## Identifying a crystal among crystals that contain germanium with a required minimum direct gap

The aim is to find, among 10 crystals that contain germanium, a crystal whose minimum direct gap is 3.87 eV to within 0.10 eV. Candidates are calculated one after another using revTPSS in VASP. The crystal structures had been relaxed beforehand with PBEsol.

For all candidates, the mean atomic mass is available in advance, as follows.

```
candidate    structure  mean atomic mass (u)
Sc2GeTe2Se2       Imm2                  82.2
Si2GeN4         P2_1/m                  26.4
HfTi2GeO8         Pmm2                  39.6
Si2GeSn3N8          Pm                  42.6
Rb4GeS4          P-43m                  60.3
Ge3Sn3N8            R3                  49.0
Ti3GeO8           P3m1                  28.7
GeSn2Te2Se        P3m1                 107.4
Na2GeO3         Cmc2_1                  27.8
SiGeSn2O8          I-4                  38.8
```

Previous calculations on crystals that contain germanium show that a smaller minimum direct gap is mostly found together with a higher mean atomic mass. The next candidate is chosen with this in mind.

Calculation begins with Ti3GeO8, which gives 3.66 eV.

The value lies below the target. Moving to a lower mean atomic mass, the next choice is Si2GeN4 (mean atomic mass: 26.4 u), with the result 3.89 eV.

This is the crystal that was sought, and the search ends here.